The search covers 11 crystals of three elements. Target: a minimum direct gap of 1.420 eV, tolerance 0.100 eV. Each candidate is calculated separately with HSE06 in the unnamed code. The geometries used here come from an earlier relaxation with PBEsol. Known mean atomic mass for all candidates:

```
candidate                  mean atomic mass (u)
LiNbO3 (R-3c)                             29.57
GaCuTe2 (I-42d)                           97.12
SiC3O8 (C2)                               16.01
WSnO5 (Amm2)                              54.65
PbTiO3 (cubic perovskite)                 60.61
Sc5GaN6 (P-6m2)                           31.55
Hf2TiO6 (Immm)                            55.65
Nb3Al3N8 (Pm)                             33.69
Ta3NbO10 (Pm)                             56.84
TaAlO4 (Pbcn)                             45.32
V2ZnO6 (C2)                               29.25
```

For crystals of three elements, earlier results show that those with a higher mean atomic mass mostly have a smaller minimum direct gap. The next candidate is chosen on this basis.

The search starts with Sc5GaN6, which gives 2.643 eV. The result is above the target, so the next candidate has a higher mean atomic mass: TaAlO4, at 45.32 u. It gives 5.036 eV. The rule of thumb fails for TaAlO4, whose result moved away from the target. The mean atomic mass is not the sole influence. Further candidates follow. To bring the value down, a crystal with a higher mean atomic mass is taken: GaCuTe2, at 97.12 u. Its result is 1.373 eV. Result accepted: GaCuTe2, with 1.373 eV. This meets the target of 1.420 eV after three runs.